Finding the share of As replaced by P that sets the lattice parameter c of ThAsTe (P4/nmm)

This search looks for the share of As replaced by P at which the lattice parameter c of ThAsTe (P4/nmm) comes to 8.734 Å, within 0.008 Å. Each run uses PBEsol in the unnamed code. Only the values 0, 25, 50, 75 and 100 % can be sampled in the calculations.

We start at 100 %. The result is 8.624 Å. Run one used the outermost setting, and the value came out too low. The remaining settings are all on one side. The search moved to 75 %. This run gave 8.655 Å. A linear estimate from the last two runs puts the target near 11 %. The closest setting is 0 %. It gives 8.782 Å. A straight line through the last two runs reaches the target at about 28 %. The nearest available setting is 25 %, which gives 8.738 Å. The result is within the tolerance, so the search stops. In total we made four runs.